Using optB88-vdW in CP2K, we determined the strain along [11-20] under uniaxial stress required for the effective hole mass of LaSn2BiO6 (R-3) to equal 1.404 mₑ within 0.006 mₑ. Structural relaxation had been performed separately, using r2SCAN, before the properties were calculated. Runs are available at 0, +0.5, +1 and +1.5 % and at no other settings.

An initial calculation at +1 % returned 1.388 mₑ. With the value too low and only one run available, the direction was uncertain, so a second calculation was carried out at 0 %. It gave 1.452 mₑ. With the target bracketed by the runs at 0 % and +1 %, the next point was taken at +0.5 %, giving 1.417 mₑ. No setting met the tolerance. The target of 1.404 mₑ lies between the results for +0.5 % and +1 %, which are neighbouring settings, but neither result is close enough. The nearer of the two is +0.5 %, with 1.417 mₑ, and linear interpolation between them places the target at about +0.72 %.